### Mean nearest-neighbour distance of Sr2MgReO6 (Fm-3m) as a function of shear strain between [001] and [110]

The target is a mean nearest-neighbour distance of 2.120 Å for Sr2MgReO6 (Fm-3m), within 0.001 Å. The setting to vary is the shear strain between [001] and [110]. Each run uses PBE in VASP. We can run the calculation at 0, +1.2, +2.4 and +3.6 % only.

First run: 0 %. Result: 2.123 Å.

Run one used an end setting and came out too high. That leaves settings on one side only. Next is +1.2 %, which gives 2.120 Å.

That is close enough. The search took two runs.